We want the biaxial strain in the (0001) plane at which La (hcp) has a density of states near the Fermi level of 2.00 states/eV per atom, with a tolerance of 0.01 states/eV per atom. Each run is a TPSS calculation in Quantum ESPRESSO. Before these calculations, the structures had been relaxed with r2SCAN, which is a different method. Runs can be done at -0.8, 0, +0.8 and +1.6 %, and at no other setting.

The first setting tried is 0 %, which gives 1.94 states/eV per atom.

This is too low. One run does not show which direction to go, so a second run is made at +1.6 %. It gives 2.00 states/eV per atom.

This is within the tolerance, so the search ends.